Determination of the biaxial strain in the (0001) plane at which RbKSn2O3 (R-3m) attains a specified in-plane stress

Calculations with SevenNet-0+D3(BJ) in SevenNet 0.13.0 are used to establish the biaxial strain in the (0001) plane that gives RbKSn2O3 (R-3m) an in-plane stress of 0.9 GPa, to within 0.1 GPa. The available settings are restricted to -1, -0.5, +0.5 and +1 %.

The first run, at -0.5 %, gives -0.5 GPa. A value that is too low has been obtained up to this point. Given that more stretching needs more tensile stress, the next run is made at +0.5 %. The result is 0.5 GPa. From a straight line through the two latest points, the target is expected at about +0.90 %. A run at +1 %, the nearest possible setting, gives 0.9 GPa. Agreement with the target within the tolerance is reached, and the search is closed, three runs having been made.